## Mean nearest-neighbour distance as a selection criterion for crystals that contain arsenic

The aim is to identify which of 10 crystals that contain arsenic has a mean nearest-neighbour distance of 1.954 Å within 0.020 Å. Candidates are calculated one after another with r2SCAN+D4 in the unnamed plane-wave code.

The mean atomic mass of each candidate is already known and is listed in the following table.

| candidate | structure | mean atomic mass (u) |
|---|---|---|
| Al4SbAs3 | Cm | 56.81 |
| InB3As4 | P-43m | 55.87 |
| Al2InAsP2 | Cm | 50.94 |
| As2H2C9S2Cl2 | P-1 | 23.23 |
| Mg3Cd3As4 | P-43m | 70.98 |
| AlGa2AsN4 | P-4m2 | 37.17 |
| Al2GaBiAs2 | P3m1 | 80.42 |
| Al3InAs4 | P-43m | 61.93 |
| CuAgAs2Te2 | Pmn2_1 | 96.08 |
| InBAs2 | R3m | 68.87 |

Among crystals that contain arsenic, earlier results show that the mean nearest-neighbour distance is mostly larger where the mean atomic mass is higher. The candidates are chosen with this in mind. The calculation of Al2InAsP2 is carried out first and gives 2.403 Å. A lower mean atomic mass is sought in the next candidate because the last result lies above the target. This leads to As2H2C9S2Cl2, with 23.23 u, which gives 1.455 Å. Drawing a straight line through the last two points, the target should sit near a mean atomic mass of 37.82 u. AlGa2AsN4 is nearest among those left, with 37.17 u, and comes out at 1.953 Å. The search ends here, since this crystal reaches the target of 1.954 Å within the tolerance after three runs.